For ZnCd2HgS4 (P3m1), we look for the strain along [11-20] under uniaxial stress that gives a mean nearest-neighbour distance of 2.440 Å within 0.001 Å. The mean nearest-neighbour distance is calculated with PBEsol, using GPAW 26.7.0. For this question, the set of allowed settings is fixed: -3, -2, -1 and 0 %.

Run 1 is at -2 % and gives 2.443 Å. At this point the result is too high. It is known that stretching a crystal usually moves its atoms apart. Applying this, the next setting is -3 %, and the run gives 2.440 Å. This is within the tolerance, so the search ends.